A series of EAM calculations in LAMMPS was undertaken to establish the strain along [1-100] under uniaxial stress at which the volume per atom of CoPd (P3m1) lies within 0.01 Å³ of 13.22 Å³. It should be noted that results can be obtained only at -0.75, 0, +0.75 and +1.5 %.

The initial run was made at 0 % and produced 13.17 Å³. It is established that stretching a crystal usually gives it more volume. Given that the value so far is too low, the next setting to examine is +0.75 %, and its result is 13.20 Å³.

A linear estimate from the last two results places the target at about +1.25 %. The run was made at +1.5 %, the closest setting available, and yielded 13.22 Å³. The search is therefore complete, having required three runs in total.